Finding the biaxial strain in the (11-20) plane at which PdTeSe (P3m1) reaches a target in-plane stress

The aim of this numerical experiment is to find the biaxial strain in the (11-20) plane at which the in-plane stress of PdTeSe (P3m1) reaches 1.04 GPa, within 0.20 GPa, using PBE+D3(BJ) calculations in GPAW 26.7.0. Only the settings -2, -1, +1 and +2 % are admissible in the runs, which means that the search proceeds over these values alone.

Starting at -1 %, we obtain -1.09 GPa. As the current result is too low and more stretching needs more tensile stress, the search continues on the side this indicates, with +2 %. That run gives 1.75 GPa. Fitting a straight line to the last two results suggests a setting of about +1.2 %. The run at +1 %, which is closest to this estimate, gives 0.97 GPa. Since this falls inside the tolerance, the search ends, after three runs in total.